# The pressure at which CaSiO3 (cubic perovskite) reaches the wanted density

In this part we want to find the pressure at which the density of CaSiO3 (cubic perovskite) reaches 4.306 g/cm³, within 0.008 g/cm³. To answer this we ran calculations with PBEsol in ABINIT 10.8.3. The runs were limited to 0, 3, 6 and 9 GPa, so no other settings were available to us.

At 0 GPa, the result is 4.252 g/cm³. So far the value is too low. We know that pressure raises the density, so the next step was 6 GPa, which gave 4.358 g/cm³.

From a straight line through the last two runs we expect the target at about 3.1 GPa. The nearest setting is 3 GPa, giving 4.306 g/cm³. That lies within the tolerance of the target, so no more runs are needed.